Target: a strain normal to the plane of 0.696 % (within 0.100 %) for SiGe7 (Pmm2). The biaxial strain in the (100) plane is varied and each setting is calculated with LDA in CP2K. The answer is limited to the computed settings, which are -3, -1.5, +1.5 and +3 %.

Starting at −3 %, the run gives 1.645 %.

The value so far is too high. Since a crystal that is stretched in a plane usually gets thinner across it, the next run uses −1.5 %, which gives 0.702 %.

The result lies within the tolerance, and the search stops here.